**The strain along [0001] under uniaxial stress at which Al2GaAs2P (P3m1) attains a prescribed transverse strain**

Calculations with PBE, carried out in GPAW 26.7.0, are used to find the strain along [0001] under uniaxial stress at which Al2GaAs2P (P3m1) has a transverse strain of 0.206 %, to within 0.020 %. At settings other than -1, -0.5, +0.5 and +1 %, no runs could be done.

The search begins at +1 %, where the result is -0.189 %. It is known that a crystal that is stretched in one direction usually shrinks across it. With the current value too low, the search therefore moves to +0.5 %, where the result is -0.096 %.

Drawing a straight line through the two most recent results gives an estimate of about -1.12 %. At the nearest available setting, -1 %, the value is 0.198 %. This result is close enough to the target of 0.206 %, so the search stops here, after three runs in total.